Tuning the maximum atomic spin moment of FeNiRu2 (C2/m) by biaxial strain in the (001) plane

At which biaxial strain in the (001) plane does the maximum atomic spin moment of FeNiRu2 (C2/m) reach 2.107 μB, within 0.010 μB? Calculations with PBEsol in VASP 6.6.1 answer the question. Calculations are available only at -2.4, -1.2, 0, +1.2 and +2.4 %.

At -1.2 %, the first calculation gives 1.968 μB. Too low so far. A second run at +1.2 % is needed to see which way to go, and it gives 2.110 μB. That is close enough to the target of 2.107 μB, and the search stops here. An interpolation between runs places exactly 2.107 μB at about +1.15 %.